Runs in VASP 6.6.1 with r2SCAN are used to find the biaxial strain in the (0001) plane at which the density of Li14P2N6O3 (P-3) comes to 2.297 g/cm³, to within 0.008 g/cm³. No setting other than -2.4, -1.2, 0, +1.2 and +2.4 % can be run.

A first run is made at +2.4 %. It gives 2.144 g/cm³. So far the result is too low. It is known that stretching a crystal usually lowers its density. The search therefore moves to 0 %, which gives 2.221 g/cm³. A straight line through the two latest points meets the target at roughly -2.4 %. Next is -2.4 %, the nearest available, giving 2.297 g/cm³. This lies close enough to the target of 2.297 g/cm³, and the search stops after three runs.